The task is to find which of 10 crystals of space group Im-3m has a longitudinal speed of sound of 4.2 km/s, within 0.2 km/s. For this, the longitudinal speed of sound of one candidate after another is calculated with SevenNet-l3i5, using SevenNet 0.13.0. Each candidate has a known mean atomic mass, and these values are listed in the following table.

| candidate | mean atomic mass (u) |
|---|---|
| Ba4Zr3HfO12 | 59.7 |
| YAl3F12 | 24.9 |
| Ti3Co5 | 54.8 |
| Y4In3Cu | 95.5 |
| Al7Pd3 | 50.8 |
| Y4InCu3 | 82.6 |
| Cd7Pd3 | 110.6 |
| Cs3KBr4 | 94.7 |
| CsK3Br4 | 71.2 |
| Ti3Ru5 | 81.1 |

In earlier results for crystals of space group Im-3m, crystals with a higher mean atomic mass mostly showed a lower longitudinal speed of sound. Candidates are therefore picked with this trend in mind.

To begin with, the longitudinal speed of sound of Ba4Zr3HfO12 is calculated. It is 6.5 km/s. A higher mean atomic mass should bring the value down, so Cs3KBr4 is chosen, with 94.7 u. Its result is 2.4 km/s. If a straight line is drawn through the last two results, the target is expected at a mean atomic mass of about 79.3 u. The closest candidate left is Ti3Ru5 (81.1 u), for which 6.1 km/s is obtained. A linear estimate from the last two results gives a mean atomic mass of about 88.1 u for the target. Among those left, Y4InCu3 is nearest with 82.6 u. It gives 4.1 km/s. This crystal is therefore the one that was looked for, and the search is complete.